Which strain along [001] under uniaxial stress brings the mean nearest-neighbour distance of TiWO5 (Amm2) to 1.888 Å within 0.001 Å? PBE runs in the unnamed code decide it. Runs are possible only at 0, +1.5, +3 and +4.5 %.

Run 1, at +3 %, gives 1.885 Å. Too low. A second run at +1.5 % shows which way to go. It gives 1.888 Å. This lies within tolerance. No further runs are needed.